A search for a target uniaxial stress of AlGa2P3 (P3m1) by adjusting the strain along [1-100] under uniaxial stress

At which strain along [1-100] under uniaxial stress does the uniaxial stress of AlGa2P3 (P3m1) come to -2.32 GPa, within 0.30 GPa? This is answered with calculations using PET-OMat-S in UPET. At settings other than -2.4, -1.2, +1.2 and +2.4 %, no runs could be done.

Starting at +2.4 % gives a value of 2.95 GPa. Up to this point the value was too high. It is known that more stretching needs more tensile stress, so the search moved to -1.2 % and obtained -1.54 GPa. The value approached the target but did not reach it, so -2.4 % is tried next and gives -3.04 GPa. The neighbouring settings -2.4 % and -1.2 % gave results on either side of -2.32 GPa, but neither came within the tolerance. The closer of the two was -2.4 %, with -3.04 GPa. A straight line between the two results reaches -2.32 GPa at about -1.8 %.